Worked exercise: from a list of 12 crystals of space group P31m, identify one with a density of 5.45 g/cm³, give or take 0.10 g/cm³. The calculations use PET-OMAD-S+D3(BJ) in UPET and are done one by one. We start from the following table, which gives the known mean atomic mass of each candidate.

```
candidate	mean atomic mass (u)
Zn3CdHg2Te3Se3	110.8
In6Sb2AsP3	91.7
Hg6Te3SeS2	144.1
Al6SbAs3P2	47.5
MgZn3Cd2Se6	76.6
AlGa3In2As6	76.3
ZrSi5C6	25.3
Al5BN6	19.1
Al2Ga3InAs6	69.0
In6SbAs2P3	87.8
AlGa5N6	38.3
Zn3Cd2HgTe3Se3	103.4
```

In earlier results for crystals of space group P31m, those with a higher mean atomic mass have mostly had a higher density, so we choose candidates with this in mind.

For the first candidate, Hg6Te3SeS2, we obtain a density of 8.15 g/cm³.

To bring the value down, we move to Al2Ga3InAs6, whose mean atomic mass of 69.0 u is lower. Its result is 5.00 g/cm³.

A straight line through the last two results puts the target at a mean atomic mass of about 79.7 u. Of the candidates left, MgZn3Cd2Se6 (76.6 u) comes nearest, and it gives 5.29 g/cm³.

Since the value is too low, we choose In6SbAs2P3, with a higher mean atomic mass of 87.8 u, and obtain 5.43 g/cm³.

This crystal is therefore the one we wanted, found after four runs.